Among 12 crystals with the Heusler structure, we seek a maximum atomic spin moment of 3.874 μB, allowing a deviation of 0.100 μB. Calculations with r2SCAN+rVV10 in the unnamed plane-wave code proceed one candidate at a time.

The table below lists the density of states near the Fermi level for every candidate, taken from earlier calculations.

| candidate | DOS within 0.2 eV of the Fermi level (states/eV per atom) |
|---|---|
| LuMnRh2 | 0.45 |
| MnRh2Sn | 0.29 |
| TmInFe2 | 2.34 |
| TmInAg2 | 2.31 |
| AlCo2Mo | 0.56 |
| TiMnRh2 | 0.28 |
| AlFeCo2 | 0.27 |
| TmInAu2 | 2.29 |
| MnAg2Sn | 0.24 |
| MnNi2Sn | 0.52 |
| AlFe2Mo | 0.78 |
| Li2TmIn | 2.22 |

The choice of the next candidate follows a trend seen in earlier results for crystals with the Heusler structure: a higher density of states near the Fermi level mostly comes with a smaller maximum atomic spin moment.

1. We begin with TmInFe2, which gives 2.949 μB.
2. Too low a value calls for a lower density of states near the Fermi level. With 2.22 states/eV per atom, Li2TmIn fits, and its calculation yields 1.542 μB.
3. The rule of thumb fails for Li2TmIn, whose result lies further from the target. The density of states near the Fermi level therefore does not determine everything, and we carry on. We are below the target and move to AlCo2Mo, whose density of states near the Fermi level of 0.56 states/eV per atom is lower. This gives 1.350 μB.
4. Contrary to the rule of thumb, AlCo2Mo takes us further from the target. The density of states near the Fermi level alone does not decide the outcome, and the search goes on. Since the result falls short of the target, the next candidate has a lower density of states near the Fermi level. We take MnAg2Sn (0.24 states/eV per atom) and find 4.238 μB.
5. Drawing a straight line through the two latest results, we expect the target at a density of states near the Fermi level of roughly 0.28 states/eV per atom. TiMnRh2, with 0.28 states/eV per atom, lies nearest among the rest. It yields 3.971 μB.

Here the result agrees with the target of 3.874 μB, which identifies this crystal as the one sought.